This search looks for the pressure that gives BaClF (P4/nmm) a minimum direct gap of 5.796 eV, within 0.007 eV. All runs use r2SCAN+D4 in VASP 6.6.1. The choice is limited to 0, 1.5, 3 and 4.5 GPa. Runs at other settings are not possible.

First setting 1.5 GPa. The value comes out as 5.897 eV.

Above target. With one point the trend is unknown, so 4.5 GPa is tried next. Result: 5.800 eV. The value is within the tolerance. The target was 5.796 eV. Runs made: two runs.